For Al2O3 (corundum), a band gap of 7.4 eV is targeted, with a tolerance of 0.1 eV. The isotropic strain is varied, and each setting is calculated with LDA in the unnamed code. Each calculation must use one of the settings -3, -2.25, -1.5 and 0 %. Settings outside this list are not available.

The search begins at 0 %, which gives 6.4 eV. The first run was made at an extreme setting. Its result was too low. This left only the settings on one side as candidates. The next choice was −1.5 %, which gave 7.0 eV.

A linear estimate from the last two results points to about −2.50 %. The run at −2.25 %, the closest available setting, gives 7.3 eV. The result meets the target of 7.4 eV within the tolerance. No further run is needed, and the search ends after three runs.